The aim is to find, among 12 crystals that contain silicon, one with a longitudinal speed of sound of 8.03 km/s, within a tolerance of 0.08 km/s. The calculations use rigid-ion Morse in LAMMPS and are done one candidate at a time.

Earlier calculations give the volume per atom for every candidate, as shown in the following table.

<table>
<tr><th>candidate</th><th>structure</th><th>volume per atom (Å³)</th></tr>
<tr><td>SiGeSn2O8</td><td>Pmmm</td><td>10.42</td></tr>
<tr><td>Mg2ZnSiO5</td><td>Cmme</td><td>10.60</td></tr>
<tr><td>Sr2SiGeO6</td><td>Fm-3m</td><td>10.83</td></tr>
<tr><td>SiGeSn2O8</td><td>P-4m2</td><td>23.59</td></tr>
<tr><td>MnSiO3</td><td>R-3</td><td>9.85</td></tr>
<tr><td>Si3SnO8</td><td>Pmmm</td><td>9.22</td></tr>
<tr><td>SnSiO4</td><td>Cmmm</td><td>10.08</td></tr>
<tr><td>Mg4SiSnO8</td><td>P2/m</td><td>10.27</td></tr>
<tr><td>Mg3ZnSi4O12</td><td>C2</td><td>11.07</td></tr>
<tr><td>Mg4SiGe2SnO12</td><td>P1</td><td>11.22</td></tr>
<tr><td>Si6GeSnO16</td><td>C2</td><td>14.83</td></tr>
<tr><td>Zr2TiSiO8</td><td>I-4m2</td><td>11.64</td></tr>
</table>

For crystals that contain silicon, earlier results suggest that a larger volume per atom usually comes with a lower longitudinal speed of sound, and the search follows this. We start with SiGeSn2O8 (Pmmm). Its longitudinal speed of sound is 8.14 km/s. Since the result exceeds the target, the next choice is Sr2SiGeO6, whose volume per atom of 10.83 Å³ is larger. It yields 7.62 km/s. Too low. Moving to a smaller volume per atom, the search takes Mg2ZnSiO5, at 10.60 Å³, which returns 7.98 km/s. The search therefore ends with this crystal.